# Search over the share of Ga replaced by In for a target maximum gap near the Fermi level of AgGaS2 (I-42d)

The question addressed here was at which share of Ga replaced by In the maximum gap near the Fermi level of AgGaS2 (I-42d) would equal 1.35 eV to within 0.01 eV. It was answered with r2SCAN calculations in the unnamed code. The grid of settings comprised 0, 6.25, 10 and 25 % only.

The search began at 0 %, where the value was 1.57 eV.

Since the result from the extreme setting used first was too high, all remaining candidates lay on one side of it. The run with 6.25 % followed and yielded 1.51 eV.

According to a linear estimate based on the last two runs, the target lay at about 22.9 %. The next run was therefore made at 25 %, giving 1.35 eV.

The value was within the tolerance, and the search was complete after three runs.